At which share of In replaced by Ga does the volume per atom of AlIn3P4 (I-42m) reach 23.4 Å³, within 0.2 Å³? Calculations with PBEsol in Quantum ESPRESSO answer the question. Calculations are available only at 0, 16.7, 66.7, 83.3 and 100 %.

At 66.7 %, the first calculation gives 21.4 Å³. The result lies below the target. Since one run cannot show the direction, a second one is made at 0 %. It yields 24.0 Å³. Drawing a straight line through the last two results puts the target near 15 %. The run is made at 16.7 %, the nearest available setting, and gives 23.3 Å³. This meets the target of 23.4 Å³ within the tolerance, which ends the search.

Each of the runs described so far appears in the table below, in the order in which it was carried out.

<table>
<tr><th>share replaced (%)</th><th>volume per atom (Å³)</th></tr>
<tr><td>66.7</td><td>21.4</td></tr>
<tr><td>0</td><td>24.0</td></tr>
<tr><td>16.7</td><td>23.3</td></tr>
</table>